**Finding the strain along [100] under uniaxial stress that gives Sr2NiMoO6 (I4/m) a target band gap**

The question is which strain along [100] under uniaxial stress brings the band gap of Sr2NiMoO6 (I4/m) to 0.39 eV within 0.01 eV. I calculate this with PBEsol in VASP 6.6.1. Runs were possible only at 0, +1, +2 and +3 %, so the answer is limited to these settings.

I start at 0 %, which gives 0.48 eV. At the extreme setting used first, the computed value is too high. The remaining settings lie on a single side, and +2 % is taken next. It gives 0.43 eV. A linear estimate from the last two runs puts the target near +3.6 %, so I run at +3 %, the closest available setting. It gives 0.39 eV. This is within the tolerance, so I stopped after three runs.